# Finding the strain along [001] under uniaxial stress that gives SrSi6N8 (Imm2) a wanted band gap

We determine the strain along [001] under uniaxial stress for which the band gap of SrSi6N8 (Imm2) equals 3.780 eV within 0.010 eV, and we do so by running r2SCAN calculations in VASP. Only the settings -4.5, -3, -1.5 and 0 % are open to us for calculations.

The search starts at 0 %, where the result is 3.708 eV. I start at one end of the range, and the result falls short. This leaves settings on one side only. With −3 %, the value becomes 3.863 eV. We fit a straight line to the last two runs and find the target at roughly −1.4 %. Running at −1.5 %, the nearest available setting, gives 3.781 eV. The result falls within the tolerance, so no further run is needed.